The question here is which of 14 crystals of space group R3m that contain carbon has a lattice parameter c of 22.40 Å, within 0.20 Å. We calculate the lattice parameter c one candidate at a time with HSE06 in the unnamed code.

The table below gives the mean atomic mass of each candidate, which we know in advance.

```
candidate    mean atomic mass (u)
Ti7NbC4                        40
Cu4SeC4S3N4                    33
TaNbCN                         75
Nb2GaC                         67
TaMoCN                         76
Hf2InC                        121
ZrTiCN                         41
TiTaCN                         64
GaMo2C                         68
ZrTaCN                         75
Ti7TaC4                        47
Ta2GaC                        111
ZrNbCN                         53
TiVCN                          31
```

To choose the next candidate, we lean on earlier results for crystals of space group R3m that contain carbon, which show that those with a higher mean atomic mass mostly have a larger lattice parameter c.

The first candidate is TaNbCN, which gives 15.42 Å. This is below the target. The next crystal is Hf2InC, whose mean atomic mass of 121 u is higher. It gives 22.37 Å. This is the crystal we were looking for, so the search ends here.